## Search for a given band gap among crystals that contain indium

The aim is to identify, among 8 crystals that contain indium, a crystal whose band gap is 1.770 eV within 0.050 eV. Calculations with r2SCAN+D4 in VASP are performed on one candidate at a time. The calculations rest on crystal structures obtained beforehand by relaxation with LDA.

Each candidate's mean atomic mass has been determined previously and is shown below.

| candidate | mean atomic mass (u) |
|---|---|
| In2Ag2Se3S (C2) | 89.3 |
| InAlN2 (P3m1) | 42.5 |
| GaInS3 (Cm) | 56.1 |
| InAlN2 (Cm) | 42.5 |
| AlIn3As3P (R3m) | 78.4 |
| GaInAg2Te4 (I-4) | 113.8 |
| Al2GaInO6 (Cm) | 33.5 |
| GaInAg2Te4 (Ama2) | 113.8 |

Earlier results for crystals that contain indium show that those with a higher mean atomic mass mostly have a smaller band gap, and this tendency guides the choice of candidates.

The first calculation concerns AlIn3As3P and yields a band gap of 0.938 eV. This result is too low, so a crystal with a lower mean atomic mass is taken next: GaInS3, whose mean atomic mass is 56.1 u. It gives 1.524 eV. The value lies below the target. The next candidate is therefore InAlN2 (Cm), with a lower mean atomic mass of 42.5 u, and its calculation yields 1.801 eV. This crystal is therefore the one sought, and the search concludes.